Finding a crystal with a set effective electron mass among crystals of space group R3m that contain hydrogen

This brief looks among 11 crystals of space group R3m that contain hydrogen for one with an effective electron mass of 0.35 mₑ, with a tolerance of 0.03 mₑ. Runs use PBEsol in VASP, one candidate at a time. Earlier calculations supply the following band gaps for the candidates.

| candidate | band gap (eV) |
|---|---|
| BaAsH | 0.5 |
| BaPH | 0.6 |
| LuGe3H3O6 | 2.0 |
| YGe3H3O6 | 2.0 |
| ScGe3H3O6 | 1.8 |
| NaHO | 3.4 |
| SrPH | 0.6 |
| InGe3H3O6 | 2.1 |
| LiInH2F2 | 2.0 |
| SrAsH | 0.4 |
| ScH3C3O6 | 3.4 |

Within crystals of space group R3m that contain hydrogen, earlier results link a larger band gap to a larger effective electron mass in most cases. I let this steer the search.

1. The search begins with InGe3H3O6, with an effective electron mass of 1.36 mₑ.
2. Too high. I pick SrAsH, with a smaller band gap of 0.4 eV, and get 0.34 mₑ.

It matches the target of 0.35 mₑ, and I stop after two runs.